Among 12 crystals of space group Pmm2 that contain tungsten, we look for one with a bulk modulus of 270 GPa ± 4 GPa. Candidates are calculated one by one with PBEsol in VASP. Each candidate's formation energy is already available from earlier calculations, as shown here.

| candidate | formation energy (eV/atom) |
|---|---|
| PtRuW2 | −0.125 |
| Ta2WMoC4 | −0.230 |
| TiWN2 | −1.245 |
| VWC2 | −0.165 |
| Ta2WMoP4 | −0.798 |
| WMoN2 | −0.425 |
| TaWCN | −0.759 |
| NiRuWMo | 0.036 |
| TiWC2 | −0.145 |
| PtIrW2 | −0.308 |
| Ta2WMoN4 | −0.883 |
| AgPtW2 | 0.206 |

Earlier calculations on crystals of space group Pmm2 that contain tungsten show formation energies and bulk moduli mostly moving in opposite directions: a higher formation energy tends to come with a lower bulk modulus. The search relies on this.

We begin with PtIrW2. Its bulk modulus comes out as 349 GPa. This is too high, so the next candidate has a higher formation energy: NiRuWMo, at 0.036 eV/atom. It gives 295 GPa. A straight line through the last two results puts the target at a formation energy of about 0.195 eV/atom. Of the remaining candidates, AgPtW2 comes nearest (0.206 eV/atom) and gives 273 GPa. This crystal is the one that was looked for, so the search ends after three runs.